Target: entropy at 298 K of TaC (rock salt) equal to 23.7 J/(K·mol of atoms) ± 0.1 J/(K·mol of atoms), varying the pressure. Method: PET-OMAD-S, run in UPET 0.3.1. Runs can be performed at 0, 2, 4, 6 and 8 GPa, and at no other setting.

At 4 GPa the calculation yields 23.2 J/(K·mol of atoms). Since the result lies below the target and one run fixes no direction, a further run is made at 0 GPa. It yields 23.7 J/(K·mol of atoms). The deviation from 23.7 J/(K·mol of atoms) is within the tolerance. The search is complete after two runs.